We seek, among 10 crystals of space group P1, a crystal whose band gap equals 3.48 eV to within 0.10 eV, calculating the band gap of each candidate in turn with VASP using HSE06. Before these calculations, all structures were relaxed using r2SCAN. Listed below is the known mean atomic mass of each candidate crystal.

| candidate | mean atomic mass (u) |
|---|---|
| ZnAu2GeTe2Se2 | 118.1 |
| ZnCu2GeTe2Se2 | 84.8 |
| Zn4SiGeSn2N8 | 44.5 |
| ZnCd6HgSe8 | 98.3 |
| Zn4Sn4Sb2AsP5 | 75.6 |
| Ta3NbO10 | 56.8 |
| ZnAg2GeTe2Se2 | 95.9 |
| Al3InAs2P2 | 50.9 |
| GaCuHg2Se3S | 100.4 |
| SiGeSn2O8 | 38.8 |

The choice of candidates was guided by earlier results for crystals of space group P1, in which a higher mean atomic mass is mostly accompanied by a smaller band gap.

1. The first candidate is ZnCd6HgSe8, whose band gap comes out as 1.38 eV.
2. Too low a result leads next to Al3InAs2P2, whose mean atomic mass of 50.9 u is lower, and the calculation gives 2.15 eV.
3. The value lies below the target, which points to a candidate whose mean atomic mass is lower. For SiGeSn2O8, with 38.8 u, the result is 3.53 eV.

The crystal thus satisfies the requirement, and the search concluded after three runs.